### The pressure at which Fe2GeP (P-6m2) attains a chosen mean nearest-neighbour distance

The aim here is to find the pressure at which Fe2GeP (P-6m2) has a mean nearest-neighbour distance of 2.2622 Å to within 0.0020 Å. We address this with PBEsol in VASP 6.6.1. Runs are available at 0, 2.5, 5, 7.5 and 10 GPa and at no other settings.

The first run, at 0 GPa, gives 2.2798 Å.
The value so far is too high. Since pressure usually brings the atoms closer together, the next run moved to 2.5 GPa, which gave 2.2707 Å.
Following a straight line through the two most recent runs, we expect the target around 4.8 GPa. At 5 GPa, the nearest available setting, we obtain 2.2621 Å.
This is close enough to 2.2622 Å to satisfy the tolerance, and the search stops at this point.

For reference, every run discussed so far is collected below in the order it was made.

\begin{tabular}{lr}
\hline
pressure (GPa) & mean nearest-neighbour distance (Å) \\
\hline
0 & 2.2798 \\
2.5 & 2.2707 \\
5 & 2.2621 \\
\hline
\end{tabular}